Search over biaxial strain in the (0001) plane for a target band gap of MoTe2 (P6_3/mmc)

Target: a band gap of 0.61 eV for MoTe2 (P6_3/mmc), within 0.01 eV. Parameter: biaxial strain in the (0001) plane. Method: rVV10 in VASP. All calculations used geometries relaxed beforehand with rev-vdW-DF2. Permitted settings for the runs: -0.75, 0, +0.75 and +1.5 %.

The first run, at 0 %, gives 0.68 eV. The value lies above the target. To fix the direction, a further run at -0.75 % is made. It gives 0.71 eV. A linear estimate from the last two points puts the target near +1.75 %. The run at +1.5 %, the closest available setting, gives 0.61 eV. The deviation from the target is within the tolerance, which ends the search.